Among 11 crystals that contain phosphorus, one with a band gap of 0.49 eV within 0.09 eV is sought. Each candidate is calculated separately using r2SCAN in the unnamed plane-wave code. The mean atomic mass of each candidate is already known and is listed below.

\begin{tabular}{lrr}
\hline
candidate & structure & mean atomic mass (u) \\
\hline
NbP & Cmcm & 61.94 \\
CsP4F13 & I-4 & 27.99 \\
Na3P & ReO3 type & 24.99 \\
Al3InP4 & Pmm2 & 39.96 \\
Ga2InP3 & Imm2 & 57.86 \\
Ga3In3Sb2As2P2 & Pmm2 & 84.08 \\
Ca3Ag3AsP2 & P-62m & 64.52 \\
Ti3Ag2P6TeO24 & R3 & 29.35 \\
Cu3PSe2S2 & C2 & 55.46 \\
NbPS4 & I-4 & 42.02 \\
Al2Ga2SbP3 & Amm2 & 51.01 \\
\hline
\end{tabular}

Earlier results for crystals that contain phosphorus show that those with a higher mean atomic mass mostly have a smaller band gap. This was used to guide the choice.

Ti3Ag2P6TeO24 is calculated first. Its band gap is 2.33 eV. The value is above the target, and Al2Ga2SbP3, with a higher mean atomic mass of 51.01 u, is tried next. It gives 0.55 eV. The result matches the target of 0.49 eV, so this is the crystal sought. The search took two runs.